Calculations with PBEsol in Quantum ESPRESSO determine at which biaxial strain in the (0001) plane the elastic constant C11 of AlInAsP (P3m1) reaches 111.0 GPa, to within 0.6 GPa. Only the settings -0.75, 0, +0.75 and +1.5 % can be computed.

Run one, at 0 %: 119.2 GPa. This is too high, and a single run does not show which way to go. A second run at −0.75 % gives 123.3 GPa. By a linear estimate the target lies at about +1.50 %. The run at +1.5 %, the nearest setting, gives 110.7 GPa. Result: +1.5 %, giving 110.7 GPa, which meets the target after three runs.